## The maximum zone-centre phonon frequency without LO shift across crystals that contain selenium: a search for a set value

Which of 11 crystals that contain selenium has a maximum zone-centre phonon frequency without LO shift of 317 cm⁻¹, within 8 cm⁻¹, is determined by calculating the maximum zone-centre phonon frequency without LO shift of one candidate at a time with SevenNet-l3i5+D3(BJ) in SevenNet.

Earlier calculations give the following values of volume per atom for the candidates.

| candidate | volume per atom (Å³) |
|---|---|
| La2ScAlSe6 (P4/mmm) | 24.5 |
| Na3AsSe3 (R3c) | 23.9 |
| Ga3SeS2 (C2/m) | 22.6 |
| Se3Cl2 (P2_1/c) | 24.8 |
| GaCu2BSe4 (I-4) | 19.1 |
| GaIn3Se4 (P3m1) | 28.5 |
| Li2CdGeSe4 (I-42m) | 23.9 |
| TiPtSe2S2 (Pm) | 19.3 |
| Cd3Hg4Se3S4 (R3m) | 27.2 |
| In4TeSeS2 (Cm) | 29.8 |
| BiSbTeSe2 (R3m) | 28.8 |

For crystals that contain selenium, earlier results indicate that the maximum zone-centre phonon frequency without LO shift is mostly lower where the volume per atom is larger. This trend is used to select the next candidate.

The search begins with Na3AsSe3, which gives 225 cm⁻¹.

As the result lies below the target, TiPtSe2S2 is chosen next for its smaller volume per atom of 19.3 Å³. It yields 315 cm⁻¹.

This lies within the tolerance, which identifies this crystal as the one sought.